**ZrTiTe4 (P2/m): uniaxial stress against strain along [001] under uniaxial stress**

At which strain along [001] under uniaxial stress does the uniaxial stress of ZrTiTe4 (P2/m) reach -1.74 GPa, to within 0.20 GPa? Calculations with r2SCAN+D3(BJ) in GPAW answer this. Runs are possible only at -2, -1, +1 and +2 %.

The search begins at -1 %, which gives -0.80 GPa.

-2 % is tried next because the value so far is too high and more stretching needs more tensile stress. The result is -1.62 GPa. That is within the tolerance, so the search ends here.